The aim is to identify the pressure for which the band gap of W2TeSe3 (P3m1) equals 0.624 eV to within 0.020 eV. This is addressed by calculations with SIESTA at the LDA level. Prior to these calculations, all structures had been relaxed with rev-vdW-DF2. The settings accessible to the calculations are restricted to 0, 2, 4 and 8 GPa.

A first run at 0 GPa gives 0.847 eV. With the first run placed at the extreme setting and its value too high, all remaining candidates lay on one side. Of these, 2 GPa was calculated next and yielded 0.723 eV. Assuming a linear dependence between the last two points, the target would be reached at about 3.6 GPa. At 4 GPa, the nearest setting available, 0.632 eV is obtained. The target value, 0.624 eV, is thus reached within the tolerance, and the search was stopped.